At what share of Al replaced by In does the density of YAl3 (Cu3Au type) reach 7.01 g/cm³, within 0.20 g/cm³? Calculations with PBE in the unnamed plane-wave code answer this. Only 0, 16.7, 66.7, 83.3 and 100 % can be used as settings.

The search starts at 66.7 %. The result there is 6.17 g/cm³. The result is too low. With only one point, the direction is unknown. A second run at 0 % gives 3.64 g/cm³. A linear estimate from the last two runs puts the target near 89 %. The run is made at 83.3 %, the closest available setting. The result is 6.67 g/cm³. The next setting comes from a straight line through the last two runs, which gives about 93 %. The nearest available choice is 100 %. The run there gives 7.15 g/cm³. That is within the allowed distance from 7.01 g/cm³. The search is complete.